# Screening of crystals of the CsCl type that contain sulfur for a given lattice parameter a

Among 10 crystals of the CsCl type that contain sulfur, we seek one with a lattice parameter a of 3.576 Å within 0.030 Å. The calculations use PBE as implemented in VASP, one candidate at a time.

Each candidate is listed with its known mean atomic mass.

| candidate | mean atomic mass (u) |
|---|---|
| HgS | 116 |
| MoS | 64 |
| BaS | 85 |
| CdS | 72 |
| PbS | 120 |
| BeS | 21 |
| BiS | 121 |
| ZnS | 49 |
| SbS | 77 |
| LaS | 85 |

The choice of candidates follows a trend in earlier results for crystals of the CsCl type that contain sulfur. There, a higher mean atomic mass mostly comes with a larger lattice parameter a. We compute HgS first and obtain 3.469 Å. This falls short of the target. The next candidate has a higher mean atomic mass. We choose BiS, with 121 u, which yields 3.595 Å. The target, 3.576 Å, is thus met by this crystal. In total the search took two runs.